This part records a search among 16 crystals that contain tin for a density of 8.55 g/cm³, within 0.20 g/cm³. Each candidate was calculated on its own with PBEsol in ABINIT.

For all candidates the mean atomic mass was known beforehand, as listed here.

```
candidate          structure  mean atomic mass (u)
ZrSnPb2O6               I4mm                 72.03
Ge3Sn3N8                R-3m                 49.01
HfNiSn          half-Heusler                118.63
TiSnPb2O6                R3m                 67.70
Si3GeSn2N8               R3m                 36.17
BaTi2SnO6              Fm-3m                 44.78
LiMgPdSn               F-43m                 64.09
TlSnF3      cubic perovskite                 76.02
MgInAu2Sn              P-6m2                130.35
Mg4SiSnO8               P3m1                 26.57
Sn3N4                 P6_3/m                 58.88
TiGe2SnO6              Fm-3m                 40.78
BaTi2SnO6               Amm2                 44.78
TiSn3S8                 R-3m                 55.04
BaSn2PbO6               I4mm                 67.79
SnSe               rock salt                 98.84
```

In my earlier results for crystals that contain tin, those with a higher mean atomic mass mostly also have a higher density. I used this to guide the choice, but only within crystals that contain tin.

I calculated Ge3Sn3N8 first. The result was 7.01 g/cm³. To bring the value up, I turned to a crystal with a higher mean atomic mass. That was ZrSnPb2O6, at 72.03 u, which gave 8.54 g/cm³. With this result within the tolerance, the search is over after two runs, and this is the crystal I was after.